Among 10 crystals that contain germanium, we seek one whose volume per atom equals 10.80 Å³ within 0.50 Å³. The volume per atom is computed with revTPSS in VASP, for a single candidate per run. The table below lists the mean atomic mass of each candidate, which is already known.

```
candidate         mean atomic mass (u)
Si5Ge (P3m1)                     35.51
SiGe (P6_3mc)                    50.36
SiGe4Sn5 (Cm)                    91.22
SiGe5 (I-4m2)                    65.21
HfGeO4 (R-3m)                    52.52
W2SiGeO8 (Imm2)                  49.70
CaGe2 (Cmmm)                     61.78
SiGe3 (P6_3mc)                   61.49
HfSi2GeO8 (Pmmm)                 36.27
GeO2 (I4_1/amd)                  34.88
```

Among crystals that contain germanium, a higher mean atomic mass mostly goes with a larger volume per atom, as earlier results show. We use this to choose which candidate to calculate.

The first candidate is SiGe4Sn5. Its volume per atom comes out as 28.37 Å³. Too high. The next candidate should have a lower mean atomic mass, so we take SiGe, whose mean atomic mass is 50.36 u. Result: 21.50 Å³. That is too high, so a crystal with a lower mean atomic mass is next: GeO2, with a mean atomic mass of 34.88 u. It gives 10.84 Å³. Hence this crystal is the one we set out to find, and the search ends.